For 10 crystals of space group Pm-3m that contain tellurium, the mean nearest-neighbour distance is calculated successively with PBEsol in GPAW 26.7.0 until one is found with a value of 2.871 Å, within 0.010 Å. The table below gives the mean atomic mass, known in advance, for every candidate.

| candidate | mean atomic mass (u) |
|---|---|
| Ag3SbTe4 | 119.47 |
| Ge3PbTe4 | 116.94 |
| K3TeH | 49.18 |
| K3TeF | 52.78 |
| Ba3GeTe4 | 124.38 |
| Li3VTe4 | 72.77 |
| Zn3CdTe4 | 102.37 |
| Ca3SnTe4 | 93.67 |
| Pb4TeSe3 | 149.16 |
| Ca4TeSe3 | 65.60 |

In crystals of space group Pm-3m that contain tellurium, a higher mean atomic mass has usually been associated with a larger mean nearest-neighbour distance. This observation, limited to crystals of space group Pm-3m that contain tellurium, guides the order in which candidates are examined. The first calculation concerns Pb4TeSe3 and yields a mean nearest-neighbour distance of 3.091 Å. The value lies above the target. The next candidate is therefore Zn3CdTe4, with a lower mean atomic mass of 102.37 u, and its calculation yields 2.873 Å. The value lies within the tolerance of the target, and the crystal sought has been identified after two runs.